Which of 12 crystals that contain tantalum has a Young's modulus of 75.41 GPa, within 8.00 GPa? Candidates are calculated one at a time with PET-MAD-S 1.6 in UPET 0.3.1. The following formation energies come from earlier calculations on the candidates.

| candidate | formation energy (eV/atom) |
|---|---|
| HfTaIr6 (Fm-3m) | -0.8004 |
| Ta2V3CN4 (I4/mmm) | -1.0247 |
| Ta2NbSiC4 (P3m1) | -0.1079 |
| Ta3Nb (Fm-3m) | -0.0020 |
| TaNb3N5 (Cm) | -1.2694 |
| TaNb2C3 (Cm) | -0.3362 |
| TaW3 (P2/m) | -0.0569 |
| TaMoC2 (C2/m) | -0.3287 |
| TaNbVC3 (P-3m1) | -0.6593 |
| Ti3TaSi4 (Pm) | -0.7379 |
| TiTaVMoSi8 (Pmm2) | -0.3274 |
| Ti2TaGe6 (C222) | -0.3331 |

In earlier results on crystals that contain tantalum, formation energies and Young's moduli mostly move in opposite directions, a higher formation energy going with a lower Young's modulus. The search relies on this. TaNb2C3 comes first and gives 220.61 GPa. To lower the result, Ta3Nb is tried, with a higher formation energy of -0.0020 eV/atom. It gives 76.75 GPa. The search stops here, since this crystal matches 75.41 GPa.